**Dependence of the band gap of YSc2In3N6 (C2/m) on biaxial strain in the (010) plane**

Calculations with PW91 in SIESTA 5.4.2 are used to find the biaxial strain in the (010) plane at which the band gap of YSc2In3N6 (C2/m) is 1.843 eV, within 0.010 eV. The calculations were performed on structures relaxed beforehand with PBEsol. Runs can be performed at 0, +0.5, +1 and +1.5 % and at no other settings.

The search begins at 0 %, where the value is 1.885 eV. The search began at an extreme of the available settings. The value obtained there was too high, which leaves only settings on one side. Of these, +1 % is taken next and gives 1.773 eV. A linear estimate from the last two runs gives about +0.38 %. Since +0.5 % is the nearest available setting, it is used next, yielding 1.845 eV. The target, 1.843 eV, is thus reached within the tolerance after three runs.

All runs discussed in this section are summarised in the table below, in the order of execution.

<table>
<tr><th>strain (%)</th><th>band gap (eV)</th></tr>
<tr><td>0</td><td>1.885</td></tr>
<tr><td>1</td><td>1.773</td></tr>
<tr><td>0.5</td><td>1.845</td></tr>
</table>